# Crystals that contain bromine: selection by density of states near the Fermi level

Candidates: 10 crystals that contain bromine. Target density of states near the Fermi level 0.541 states/eV per atom ± 0.030 states/eV per atom. One calculation per candidate, r2SCAN, GPAW. Crystal structures were relaxed with PBEsol before these calculations. Mean atomic mass of each candidate, already known:

| candidate | mean atomic mass (u) |
|---|---|
| Cu2AsBr (P3m1) | 70 |
| Rb2SbBr6 (Fm-3m) | 86 |
| Ni2BrN (P3m1) | 53 |
| KTiPBr (R3m) | 49 |
| Hg2AsBr (P3m1) | 139 |
| Ga2SbBr (R-3m) | 85 |
| Au2BrCl (Amm2) | 127 |
| CsScBr2Cl (P4/mmm) | 75 |
| Co2BrN (P3m1) | 53 |
| Fe2AsBr (P-6m2) | 67 |

Previous results for crystals that contain bromine: higher mean atomic mass, mostly lower density of states near the Fermi level. Used to order the candidates.

1. First candidate: Fe2AsBr. Density of states near the Fermi level: 1.165 states/eV per atom.
2. Above target, so higher mean atomic mass next: Au2BrCl, mean atomic mass 127 u, gives 0.147 states/eV per atom.
3. To bring the result up, Rb2SbBr6 is calculated next, with a lower mean atomic mass of 86 u. It gives 0.319 states/eV per atom.
4. This is too low, so the next candidate has a lower mean atomic mass: CsScBr2Cl, with 75 u. It gives 0.526 states/eV per atom.

Accepted as the crystal looked for. Total: four runs.